I wanted to find the biaxial strain in the (010) plane at which the Fermi velocity of FeCoNiPt (Pmmm) reaches 3.79 ×10⁵ m/s, within 0.02 ×10⁵ m/s, using PBEsol calculations in FLEUR. In this setup, runs are possible only at -1.6, -0.8, 0, +0.8 and +1.6 %.

The first run, at 0 %, gave 3.68 ×10⁵ m/s. With the value too low and only one run done, I chose +1.6 % as a probe. It gave 3.60 ×10⁵ m/s. From a straight line through the last two runs I expected the target near -2.20 %. The run at -1.6 %, the nearest setting, gave 3.82 ×10⁵ m/s. The linear estimate from the two latest runs is -1.16 %. Taking the nearest setting, -0.8 %, I obtained 3.74 ×10⁵ m/s. This search stops without a setting that meets the tolerance. The target of 3.79 ×10⁵ m/s falls between the results of the adjacent settings -1.6 % and -0.8 %, and neither is close enough. The best available is -1.6 %, which gave 3.82 ×10⁵ m/s. A linear estimate between them places the target at about -1.30 %.